Calculations with PBEsol in VASP, made for one candidate at a time, are to find which of 12 point defects in crystals that contain nitrogen has a defect formation energy of 1.80 eV, within 0.20 eV. The table below lists the outward shift of the neighbours of each candidate, taken from calculations made earlier.

| candidate | crystal structure | defect | mean outward shift of neighbours (Å) |
|---|---|---|---|
| MgSnN2 | P-6m2 | Sn vacancy, cell of 31 atoms | 0.1 |
| Hf2CN | R-3m | C-on-N antisite, cell of 28 atoms | 0.0 |
| ZrHfN2 | P-3m1 | Hf vacancy, cell of 31 atoms | 0.1 |
| TaVN2 | P-6m2 | V vacancy, cell of 35 atoms | 0.1 |
| HfMoN2 | P-6m2 | N vacancy (next to 2 Hf and 3 Mo), cell of 31 atoms | 0.1 |
| Sc3AlGaN5 | I4mm | Ga vacancy, cell of 49 atoms | 0.2 |
| Y4AlInN6 | P3m1 | Y vacancy (site 1 of 4), cell of 35 atoms | 0.2 |
| Hf3Sn3N8 | R-3m | Sn vacancy (6-fold site), cell of 27 atoms | 0.1 |
| La3InN | Pm-3m | In vacancy, cell of 39 atoms | 0.1 |
| YSc2In2N5 | Cm | N vacancy (next to 3 In and 3 Sc), cell of 29 atoms | 0.1 |
| TiN | NiAs type | N vacancy, cell of 35 atoms | 0.1 |
| TiWN2 | P3m1 | W vacancy (site 1 of 2), cell of 31 atoms | −0.1 |

Since earlier results for point defects in crystals that contain nitrogen mostly pair a larger outward shift of the neighbours with a higher defect formation energy, the candidates are chosen accordingly. For the In vacancy in La3InN, the first candidate, the calculated defect formation energy is 3.30 eV. This is too high, so a crystal with a smaller outward shift of the neighbours comes next: the C-on-N antisite in Hf2CN, with an outward shift of the neighbours of 0.0 Å. It gives 1.93 eV. This crystal is therefore the one sought, and the search ends.